Our task is to locate the pressure that brings the minimum direct gap of TaVO5 (Pm) to 1.34 eV, within 0.01 eV, by means of PBE calculations in GPAW 26.7.0. The admissible settings for a run are 0, 1.5, 3, 4.5 and 6 GPa. No other values can be treated.

At 0 GPa, the initial run gives 1.46 eV.

The first run was made at the extreme setting, and the value obtained is too high. Only settings on one side remain, so 3 GPa is taken next. It gives 1.36 eV.

Since the last step moved toward the target without reaching it, we continue to 4.5 GPa, where the result is 1.34 eV.

The result is within the tolerance, so the target of 1.34 eV is met and no further runs are needed.